The aim here is to find the biaxial strain in the (100) plane at which Zr2HfTiS8 (C222) has a volume per atom of 23.668 Å³, within 0.060 Å³. The volume per atom was calculated with PBE in VASP 6.6.1. The setting can take only the values -1.5, 0, +1.5 and +3 %, and no other values were available for the calculations.

The search begins at 0 %, with a result of 23.280 Å³. Our value is too low. We know that stretching a crystal usually gives it more volume, so the next setting to try is +1.5 %, and it yields 23.680 Å³. This value is close enough to the target of 23.668 Å³, and no further runs are needed.